**Target minimum direct gap within crystals of space group P3m1 that contain arsenic: candidate search**

Sought is the crystal among 13 crystals of space group P3m1 that contain arsenic with a minimum direct gap of 1.22 eV, within 0.06 eV. The minimum direct gap is calculated one candidate at a time with r2SCAN+D3(BJ) in GPAW. Relaxation of the crystal structures had been carried out with PBEsol in advance. The mean atomic mass, already known for each candidate, is listed below.

\begin{tabular}{lr}
\hline
candidate & mean atomic mass (u) \\
\hline
AlGaIn2As4 & 78 \\
In3As2P & 88 \\
AlGa2AsP2 & 51 \\
Al2SbAs & 63 \\
Ga3AsP2 & 58 \\
AlGa2As2P & 58 \\
Al2GaAs2P & 51 \\
AlGa2As3 & 65 \\
Al3AsP2 & 36 \\
In2AsP & 84 \\
Ga2InAsP2 & 65 \\
Ga6As5P & 69 \\
AlGaInAs3 & 73 \\
\hline
\end{tabular}

In choosing among the candidates, use is made of the observation that, for crystals of space group P3m1 that contain arsenic, a higher mean atomic mass mostly goes with a smaller minimum direct gap. The first candidate is Ga3AsP2, with a minimum direct gap of 1.77 eV. Too high. A higher mean atomic mass is chosen next, that of Ga6As5P (69 u), which yields 1.07 eV. This is too low, so a crystal with a lower mean atomic mass is taken next: AlGa2As3, with 65 u. It gives 1.23 eV. With three runs made in total, this crystal is identified as the one sought.